# Searching crystals that contain titanium for a chosen transverse speed of sound

One by one, 9 crystals that contain titanium are calculated with PBE in VASP 6.6.1, with the goal of finding a transverse speed of sound of 2.753 km/s within 0.050 km/s.

The table below lists the mean atomic mass of each candidate, which is already known.

```
candidate      structure  mean atomic mass (u)
BaSrHfTiO6         F-43m                    55
HfTiN2            P4/nmm                    64
TiFeTe      half-Heusler                    77
TiNbRu2           P4/mmm                    86
TiVC2             P4/mmm                    31
HfTiS4                Pc                    59
CaTiSeO2          P4/mmm                    40
TiSiSn2O8           Immm                    37
TiSiO4               I-4                    23
```

Earlier results for crystals that contain titanium show that those with a higher mean atomic mass mostly have a lower transverse speed of sound. This trend guides the choice among the candidates.

1. The first candidate is CaTiSeO2, and its transverse speed of sound comes out as 3.923 km/s.
2. Being above the target, this result leads us to HfTiS4, which has a higher mean atomic mass of 59 u. The calculation returns 2.783 km/s.

The search thus ends with this crystal, which matches the target of 2.753 km/s within the tolerance. In total it took two runs.